# Which strain along [11-20] under uniaxial stress gives MgZnSe2 (P3m1) the wanted minimum direct gap

I looked for the strain along [11-20] under uniaxial stress that gives MgZnSe2 (P3m1) a minimum direct gap of 1.595 eV, allowing 0.004 eV either way. The calculations use PBE in SIESTA 5.4.2. The available runs cover 0, +0.75, +1.5 and +2.25 % and nothing in between.

My first calculation is at +0.75 %. It gives 1.651 eV. The result lies above the target. I do not yet know which way to go, so I try 0 %, which gives 1.681 eV. By a linear estimate from the last two runs, the target lies near +2.15 %. I run the closest available setting, +2.25 %, and get 1.597 eV. That meets the target: at +2.25 % the value is 1.597 eV, reached after three runs.